The aim here is to find the biaxial strain in the (0001) plane at which the volume per atom of ZnHgS2 (P3m1) reaches 21.18 Å³, to within 0.05 Å³. This was done with calculations using PBEsol in GPAW. It should be said that runs could only be carried out at -3.6, -2.4, -1.2 and 0 %, and no intermediate settings were considered.

The first run, at 0 %, gives 22.20 Å³.

It is known that stretching a crystal usually gives it more volume. As the result up to this point was too high, this pointed towards -1.2 %, which gave 21.86 Å³.

A linear estimate from the last two runs puts the target at roughly -3.6 %, so the next run was at -3.6 %, the closest setting available. It gives 21.20 Å³.

This lies close enough to the target of 21.18 Å³, and the search was therefore stopped after three runs.